Search over biaxial strain in the (001) plane for a wanted strain normal to the plane of CeO2 (fluorite)

Calculations with r2SCAN in VASP determine the biaxial strain in the (001) plane that brings the strain normal to the plane of CeO2 (fluorite) to −1.094 % within 0.100 %. Calculations can be run at -2, -1, +1 and +2 % and at no other settings.

At +1 %: −0.572 %. The result is too high, and a crystal that is stretched in a plane usually gets thinner across it. The search therefore continues with +2 %, giving −1.115 %. That matches −1.094 % within tolerance, and the search stops here, after two runs.